## Tuning the density of AlGa3In4N8 (Pm) by share of In replaced by Y

The target is a density of 6.129 g/cm³ for AlGa3In4N8 (Pm), to within 0.060 g/cm³. The setting varied is share of In replaced by Y, and each run uses PBE in VASP. Of all possible settings, only 0, 25, 50, 75 and 100 % are covered by calculations.

Starting at 50 % yields 5.491 g/cm³.

Since one run cannot show the direction, a second is made at 100 % after this low value. It returns 4.825 g/cm³.

Drawing a straight line through the two latest results puts the target near 2 %. At 0 %, the nearest setting, the result is 6.117 g/cm³.

The search is complete after three runs, since the result lies within the tolerance.